## Screening crystals of three elements by maximum zone-centre phonon frequency without LO shift

Using PET-OMat-S+D3(BJ) in UPET, I calculated the maximum zone-centre phonon frequency without LO shift for one candidate at a time, to find which of 12 crystals of three elements reaches 208 cm⁻¹ within 10 cm⁻¹. From earlier calculations, the volume per atom of every candidate is already known. The values are as follows.

```
candidate          volume per atom (Å³)
Ga2TeS (R3m)                     25.721
Zn5Te3Se2 (I-4m2)                25.932
PSeS (C2/m)                      21.242
PbBi6S10 (R-3m)                  25.562
MgPb3I8 (P2/m)                   39.730
BiSbSe3 (C2/m)                   27.404
MoTeSe (R3m)                     21.687
ZrHf2S6 (C2/m)                   21.604
MgMnSe2 (Cm)                     25.218
Sc7InN8 (P2/m)                   11.406
K3Na2Cl5 (Immm)                  27.142
Mg2PI (R3m)                      28.936
```

Among crystals of three elements, a larger volume per atom has mostly gone together with a lower maximum zone-centre phonon frequency without LO shift in earlier results, and this guided the search.

The first calculation, for ZrHf2S6, gave 336 cm⁻¹. This value is too high. A larger volume per atom was called for, so I chose BiSbSe3, at 27.404 Å³, which gave 193 cm⁻¹. On a straight line through the two latest results, the target corresponds to a volume per atom of about 26.796 Å³. Among the remaining crystals, K3Na2Cl5 is closest at 27.142 Å³. It gave 208 cm⁻¹. This crystal is therefore the one sought, found after three runs.